Which pressure gives Cs2CdSeSO6 (R3m) the wanted lattice parameter c

The task is to find the pressure at which Cs2CdSeSO6 (R3m) has a lattice parameter c of 20.56 Å, to within 0.05 Å. The calculations use r2SCAN in VASP 6.6.1. The calculations can be set up for the following settings and no others: 0, 1.5, 3 and 4.5 GPa.

A first run at 4.5 GPa returns 19.94 Å.

It is known that pressure usually shortens the lattice parameters. The value so far is too low, so the next run uses 1.5 GPa, with a result of 20.55 Å. The deviation from the target of 20.56 Å is within the tolerance, so no further runs are needed.